Which of 10 crystals that contain aluminium has a minimum direct gap of 1.2 eV, within 0.1 eV? The minimum direct gap is calculated with revPBE in FLEUR MaX-R8.1 for one candidate at a time. The geometries had been optimized with PBEsol prior to the calculations reported here. The following table gives the known mean atomic mass of every candidate.

```
candidate           mean atomic mass (u)
ScAlIn2O6 (R3)                        40
AlAs (zinc blende)                    51
AlN (P6_3/mmc)                        20
Sc3Al2N5 (C2/m)                       26
BaAlSiH (P3m1)                        48
Al2SbP (R3m)                          52
Al2BAs3 (I-4m2)                       48
YSc2Al2N5 (R3m)                       30
Al2AsP (R3m)                          40
AlBO3 (R-3c)                          17
```

Within crystals that contain aluminium, earlier results link a higher mean atomic mass to a smaller value of minimum direct gap in most cases. The candidates are chosen accordingly.

Starting with ScAlIn2O6, the minimum direct gap is found to be 3.1 eV. To bring the value down, the next candidate is Al2SbP, with a higher mean atomic mass of 52 u. Its result is 0.5 eV. Because the result is too low, BaAlSiH is calculated next. Its mean atomic mass of 48 u is lower, and it yields 1.2 eV. The crystal therefore meets the requirement, and no further candidate is examined.